**Screening crystals that contain aluminium for a target density**

I looked for a density of 5.23 g/cm³, within 0.20 g/cm³, among 10 crystals that contain aluminium. Each candidate was calculated in turn, using SevenNet-l3i5 in SevenNet 0.13.0.

The mean atomic mass is already known for every candidate. Here it is:

| candidate | structure | mean atomic mass (u) |
|---|---|---|
| Al2FeRuO6 | C2/m | 30.69 |
| Ti3AlO6 | R3 | 26.66 |
| AlPO4 | I-4 | 20.33 |
| AlInBi2 | R3m | 139.94 |
| TaAlO4 | I-4m2 | 45.32 |
| ZrAl2PbO6 | Imm2 | 44.84 |
| Y2AlGaO6 | P-6m2 | 37.05 |
| Al3SbAs2O12 | C2 | 30.25 |
| ScAl3O6 | Pm | 22.19 |
| ScAlIn2O6 | P4/mmm | 39.76 |

For crystals that contain aluminium, earlier results show a clear trend. A higher mean atomic mass usually means a higher density. So I picked candidates with that in mind.

The first run was for ScAl3O6. It gave a density of 2.45 g/cm³.

That falls short. A crystal with a higher mean atomic mass should help, so I ran TaAlO4, whose mean atomic mass is 45.32 u. It gave 6.40 g/cm³.

Drawing a straight line through the last two points gives a mean atomic mass of roughly 38.47 u. ScAlIn2O6, at 39.76 u, is the nearest one left. It gave 5.56 g/cm³.

The value was too high, so the next candidate needed a lower mean atomic mass. Al2FeRuO6 has 30.69 u. Its result was 4.07 g/cm³.

A linear estimate from the last two results points to a mean atomic mass near 37.75 u. The closest remaining candidate is Y2AlGaO6 (37.05 u). The result was 4.94 g/cm³.

I stopped the search after five runs. We were aiming at 5.23 g/cm³, and the crystal did not turn up. From the results and the search rule, its mean atomic mass should be between 37.05 u and 39.76 u. There is no untried candidate in that range. The nearest result was for Y2AlGaO6, at 4.94 g/cm³.